At what biaxial strain in its plane does the mean nearest-neighbour distance of LaBiS2O (single layer) reach 2.5398 Å, within 0.0009 Å? Calculations with PBE in Quantum ESPRESSO answer this. Calculations can be done for -1.6, -0.8, 0, +0.8 and +1.6 % and for no other setting.

The first run, at 0 %, gives 2.5305 Å. So far the result is too low. We know that stretching a crystal usually moves its atoms apart. That points to +0.8 %, which gives 2.5349 Å. A straight line through the last two runs reaches the target near +1.69 %. The nearest available setting is +1.6 %, which gives 2.5393 Å. Close enough to the target of 2.5398 Å. The search ends after three runs.